# Screening crystals that contain chlorine for a target value of the Fermi velocity

Among 8 crystals that contain chlorine, one is sought whose Fermi velocity equals 1.508 ×10⁵ m/s within 0.100 ×10⁵ m/s. The candidates are calculated one after the other with LDA in FLEUR. Before these calculations, the structures were relaxed with rev-vdW-DF2.

Already known for all candidates is the mean atomic mass, listed in the table below.

| candidate | structure | mean atomic mass (u) |
|---|---|---|
| CrSbCl | P3m1 | 70 |
| TlAuAsCl | P3m1 | 128 |
| FeCl2 | P-3m1 | 42 |
| NbBiCl | P3m1 | 112 |
| SnPbSbCl | Amm2 | 121 |
| CuCl2 | R-3m | 45 |
| FeCl2 | R-3m | 42 |
| CrAsCl | P3m1 | 54 |

Earlier results for crystals that contain chlorine show that those with a higher mean atomic mass mostly have a higher Fermi velocity. This guides the choice of candidates. The search begins with SnPbSbCl. Its Fermi velocity is calculated to be 6.868 ×10⁵ m/s. Since the value is too high, a candidate with a lower mean atomic mass is chosen, namely FeCl2 (P-3m1) (42 u). The calculation gives 1.355 ×10⁵ m/s. A straight line through the last two results puts the target at a mean atomic mass of about 44 u. Of the crystals left, CuCl2 comes nearest, with 45 u. It gives 1.432 ×10⁵ m/s. As this agrees with the target value of 1.508 ×10⁵ m/s within the tolerance, this crystal is the one sought.